**A screen of crystals that contain aluminium for a chosen minimum optical phonon frequency**

This search looks among 15 crystals that contain aluminium for one whose minimum optical phonon frequency equals 124.3 cm⁻¹, within 4.0 cm⁻¹. Candidates are calculated one after the other with PET-OMat-S in UPET 0.3.1.

For each candidate, the bulk modulus is already known from previous calculations and is listed below.

```
candidate,structure,bulk modulus (GPa)
AlGa5Bi6,Cm,36.0
Al3CoCuRu,Amm2,159.3
ScAlB4,Pmmm,182.1
Al3BiSb2,I-4m2,44.5
AlGa4P3N2,R3m,96.0
TiAl2Co,Pmn2_1,127.0
Al6SbAs5,Cm,64.7
ScAlIn2N4,Pm,136.1
Al6NiCu2,P-3m1,96.4
Al5Sb2As2P,R3m,59.7
TiNbAl6,P4/mmm,111.3
TiTaAl3Ni3,R3m,144.8
TiNbAl2Co4,Pmm2,164.1
YAl2,cubic Laves,75.2
AlRhRuMo,P4mm,226.4
```

The choice of candidates is guided by earlier results for crystals that contain aluminium: there, a higher bulk modulus mostly comes with a higher minimum optical phonon frequency.

The first calculation is for AlRhRuMo. Its minimum optical phonon frequency comes out as 131.8 cm⁻¹. The last result exceeds the target, so TiNbAl2Co4 is calculated next, with a lower bulk modulus of 164.1 GPa. It gives 131.1 cm⁻¹. Since the value is too high, a candidate with a lower bulk modulus is chosen next. This is Al3CoCuRu, whose bulk modulus is 159.3 GPa, and its result is 121.8 cm⁻¹. That meets the target of 124.3 cm⁻¹ within the tolerance, and the search stops after three runs.